At which strain along [0001] under uniaxial stress does the density of MoSnS4 (P-6m2) reach 4.756 g/cm³, within 0.010 g/cm³? We answer this with a series of PET-OMat-S+D3(BJ) calculations in UPET. Because the runs could be performed only at 0, +1.5, +3 and +4.5 %, the search for the wanted value is restricted to these settings.

Starting at 0 %, the calculation returns 4.846 g/cm³. The value so far was too high. Because stretching a crystal usually lowers its density, the next run used +3 %, which gave 4.716 g/cm³.

Drawing a straight line through the last two results places the target near +2.1 %. The run at +1.5 %, the nearest possible setting, gives 4.780 g/cm³. The target of 4.756 g/cm³ falls between the results for +1.5 % and +3 %, and since no setting lies between these two, the search stops here without success. Of the pair, +1.5 % comes closest, at 4.780 g/cm³. A linear estimate between the two gives about +2.1 %.